The task in this entry is to find the thickness of a film with (0001) faces at which the electron affinity of SiO2 (P3_121) comes to 4.921 eV, with a tolerance of 0.010 eV. I use PBEsol in GPAW 26.7.0. Before these calculations I relaxed the crystal structures with a different method, PBE. The available settings are limited to 7.4, 9.2, 11 and 12.9 Å. No other settings can be run.

I start at 9.2 Å and obtain 4.782 eV. That is too low, and one run does not show which way to go, so I make a second run at 12.9 Å. It gives 4.711 eV. Since the last step led away from the target, the next run is at 7.4 Å, on the other side. It gives 4.925 eV. This result lies close enough to 4.921 eV, and the search ends after three runs.